Adjustment of strain along a shortest lattice vector under uniaxial stress to reach the required band gap of PtSnS4 (single layer)

For PtSnS4 (single layer), the strain along a shortest lattice vector under uniaxial stress is varied until the band gap equals 1.323 eV within 0.005 eV. Each run is a PBEsol calculation in CP2K. Calculations can be carried out for 0, +1, +2 and +3 % only, and at no other setting.

The search starts at 0 %, which gives 1.279 eV. The first run used an end setting of the range and the result was too low. Only settings on one side remain. The next run uses +1 %, which gives 1.313 eV. The result moved toward the target but did not reach it, so the search continues to +3 %, which gives 1.361 eV. Since the target falls between the values at +1 % and +3 %, +2 % is chosen next. Result: 1.340 eV. The results for the adjacent settings +1 % and +2 % enclose 1.323 eV, yet each lies outside the tolerance. The closest result belongs to +1 % and amounts to 1.313 eV. Joining the two results by a straight line gives an estimate of about +1.4 % for the target.